Here the search is over 12 crystals of space group P4/mmm that contain platinum for a shear modulus of 71.57 GPa, allowing 1.00 GPa. The calculations are done one at a time with SevenNet-0 in SevenNet.

The formation energy values below come from earlier calculations, one for each candidate.

```
candidate   formation energy (eV/atom)
BeNiPt2                          −0.42
Ga2FePt                          −0.37
Cr5Ni4Pt                          0.02
Mn2FePt9                         −0.26
Mn2FePt                          −0.14
Co6NiPt                          −0.01
FeNi6Pt                           0.00
NiPt2Ru                           0.05
NiPt                             −0.11
Fe5Ni2Pt3                        −0.13
MnFe2NiPt2                        0.05
NiPt2W                           −0.26
```

Earlier results for crystals of space group P4/mmm that contain platinum suggest that a higher formation energy usually goes with a higher shear modulus, and we use that to guide the choice.

Starting with BeNiPt2, the calculated shear modulus is 50.48 GPa. This is too low. Going to a higher formation energy leads to Mn2FePt, at −0.14 eV/atom, which gives 52.43 GPa. Since the result is too low, I moved to a crystal with a higher formation energy, namely NiPt2Ru (0.05 eV/atom), which gives 75.32 GPa. The linear estimate from the last two results is a formation energy of roughly 0.02 eV/atom. Cr5Ni4Pt, with 0.02 eV/atom, is the closest of those left, and its result is 70.91 GPa. This crystal matches the target within tolerance, which ends the search.